**Finding the pressure that gives Nb2VSi5Ge (I4mm) its target density**

The question for Nb2VSi5Ge (I4mm) is at which pressure its density reaches 6.05 g/cm³, within 0.02 g/cm³. We are answering it with LDA calculations in VASP. Runs are only possible at 0, 3, 6 and 9 GPa.

The first run, at 6 GPa, gives 6.11 g/cm³. So far the result is too high. Since pressure raises the density, we moved to 3 GPa next, and that gave 6.02 g/cm³. No setting meets the tolerance. The neighbours 3 GPa and 6 GPa bracket the target of 6.05 g/cm³, with 3 GPa nearer at 6.02 g/cm³. Drawing a straight line between their results, we would expect 6.05 g/cm³ at about 4.0 GPa.